### Identification of a crystal of prescribed density of states near the Fermi level among crystals of space group P4/mmm that contain ruthenium

Calculations with PBE in Elk were performed for one candidate at a time, in order to identify among 8 crystals of space group P4/mmm that contain ruthenium one whose density of states near the Fermi level is 1.5 states/eV per atom, within 0.1 states/eV per atom. The structures used had been relaxed beforehand with PBEsol. The following table gives the known mean atomic mass of every candidate.

| candidate | mean atomic mass (u) |
|---|---|
| Al2Ru | 51.68 |
| CoRu7 | 95.80 |
| NiRuGe2 | 76.26 |
| NbIrRu2 | 121.82 |
| TiRu2Mo | 86.49 |
| CoRuSi2 | 54.04 |
| Be2PtRu | 78.54 |
| NiPt2Ru | 137.48 |

For crystals of space group P4/mmm that contain ruthenium, earlier results indicate that the density of states near the Fermi level is mostly higher where the mean atomic mass is higher. This was taken into account when the candidates were chosen.

First, Be2PtRu was calculated, yielding a density of states near the Fermi level of 0.6 states/eV per atom. As the value fell short of the target, NiPt2Ru, whose mean atomic mass is higher at 137.48 u, was calculated next and gave 1.5 states/eV per atom. The result matches the target of 1.5 states/eV per atom, and the search among the crystals was ended.